Using rVV10 in the unnamed plane-wave code, we went through 8 crystals that contain titanium one candidate at a time, looking for one with a formation energy of -0.383 eV/atom, within 0.009 eV/atom.

The following table collects the mean nearest-neighbour distance for each candidate, as obtained in earlier calculations.

```
candidate,structure,mean nearest-neighbour distance (Å)
TiMoSe2S2,P3m1,2.4904
Ti3Te4,R-3m,2.7509
Ti4ZnPbN2,P-6m2,2.3186
Ti4Te5S3,Cm,2.5802
TiMoTe2S2,P3m1,2.5659
Ti2Sn2SeS7,P3m1,2.5490
TiMoTeSeS2,P3m1,2.5303
TiVS4,P-3m1,2.4136
```

Among crystals that contain titanium, a larger mean nearest-neighbour distance has mostly gone together with a higher formation energy in earlier results. This trend guides which candidate we try next.

First in line is TiMoSe2S2. Its formation energy is -0.941 eV/atom.

The value lies below the target, so we move to Ti3Te4, whose larger mean nearest-neighbour distance of 2.7509 Å should help. It gives -0.378 eV/atom.

This meets the target of -0.383 eV/atom within the tolerance, so the search ends with this crystal.